What we set out to find was the biaxial strain in the (0001) plane that brought the mean nearest-neighbour distance of AlGaBiSb (P3m1) to 2.703 Å within 0.002 Å, using WC calculations in GPAW. Only the settings -1.5, -0.75, 0, +0.75 and +1.5 % are admissible for the calculations.

The first run, at -1.5 %, gave 2.667 Å. Since stretching a crystal usually moves its atoms apart, and our value was too low, we went to 0 % next. It came out at 2.687 Å. Joining the last two results with a straight line pointed to about +1.20 % for the target. The run at +1.5 %, the nearest available setting, gave 2.702 Å. So +1.5 % did it, with 2.702 Å.